Using UPET with PET-MAD-S 1.6, runs at several values of the share of Se replaced by S are made until the Debye temperature of Zn4TeSe3 (Amm2) is within 2 K of 289 K. Runs are available only at the following settings: 0, 33.3, 66.7 and 100 %.

The first calculation is done at 0 % and comes out at 263 K. Since the first value, taken at one end of the available settings, was too low, the remaining candidates all lie on a single side. Next comes 66.7 %, and it gives 290 K. This is close enough to 289 K, so no further runs are needed.